The question is at which biaxial strain in the (001) plane the volume per atom of Ba2ZrTiO6 (Pmm2) reaches 14.117 Å³, within 0.010 Å³. I answered it with PBE calculations in VASP. We can only run the calculations at -2.25, -1.5, -0.75 and 0 %.

The first setting is 0 %. The result is 14.376 Å³. The value so far is too high. Since stretching a crystal usually gives it more volume, the next run was −0.75 %, which gave 14.255 Å³. The last two runs give a linear estimate of about −1.61 %. The next run is at −1.5 %, the nearest setting, and gives 14.158 Å³. Since the last step helped but not enough, the next setting is −2.25 %, which gives 14.118 Å³. This meets the target of 14.117 Å³ within the tolerance, and the search stops after four runs.